For HfTi3O8 (Cmmm), which biaxial strain in the (100) plane gives an effective hole mass of 2.66 mₑ? A result within 0.02 mₑ counts. We find out with optB88-vdW in VASP 6.6.1. The structures used here come from an earlier relaxation with r2SCAN. The calculations can be done at -3, -1.5, 0, +1.5 and +3 %. No other settings are available.

First run: at 0 %, we get 2.55 mₑ. Too low. We do not yet know which way the setting should move. A second run at +1.5 % gives 2.42 mₑ. A straight line through the last two points meets the target at roughly -1.3 %. So we try -1.5 % next. The result is 2.67 mₑ. Good, that is within the tolerance. No more runs are needed.